This part asks at which number of layers the band gap of GeS (Pnma) comes to 2.26 eV, with a tolerance of 0.02 eV. To answer this, calculations were run with HSE06@PBE in GPAW 26.7.0. A separate method, rVV10, was used to relax the crystal structures before these calculations were made. Calculations can only be carried out at the following settings: 1, 2, 3 and 4 layers.

The value at 4 layers, the first setting tried, is 2.10 eV.

Since the first result was too low and it came from the setting at the very end of the range, the search had to move in the only direction left. This led to 3 layers, which gave 2.16 eV.

The last step went the right way but not far enough, so the next run goes further, to 1 layer. This gives 2.42 eV.

Since the target falls between the values at 1 layer and 3 layers, a run is made at 2 layers, which lies in between. This gives 2.27 eV.

This meets the target of 2.26 eV within the tolerance, and the search ends.